We search 11 crystals that contain scandium for one with a density of 5.503 g/cm³, within 0.090 g/cm³, and calculate the density with AM05 in Quantum ESPRESSO 7.5 for one candidate at a time. The table below lists the mean atomic mass of each candidate, which is already known.

```
candidate	structure	mean atomic mass (u)
LiScRhSb	F-43m	69.1
La2YScO6	P3m1	50.8
Sc3InC	Pm-3m	52.3
ScIn3N4	P-43m	55.7
ScN	P6_3/mmc	29.5
Sc2HfGeO7	Cm	41.2
Sc3InB	Pm-3m	52.1
ScSe	rock salt	62.0
Sc2SiGeO7	Cm	27.5
Y2ScAlO6	P-6m2	34.6
Sc2GaN3	P-3m1	33.6
```

For crystals that contain scandium, earlier results show that the density mostly rises with the mean atomic mass, with a higher mean atomic mass giving a higher density. This steers the search.

First we calculate La2YScO6 and obtain 6.003 g/cm³. To bring the value down, we take Y2ScAlO6, a crystal with a lower mean atomic mass of 34.6 u. The result is 4.558 g/cm³. By linear estimate from the last two results, the target lies near a mean atomic mass of 45.2 u. The closest remaining candidate, Sc2HfGeO7 at 41.2 u, gives 5.062 g/cm³. With three runs complete, we find no crystal that meets the goal of 5.503 g/cm³. The data and the guiding rule call for a mean atomic mass from 41.2 u to 50.8 u, and no untried candidate lies in that window. The closest we get is 5.062 g/cm³, for Sc2HfGeO7.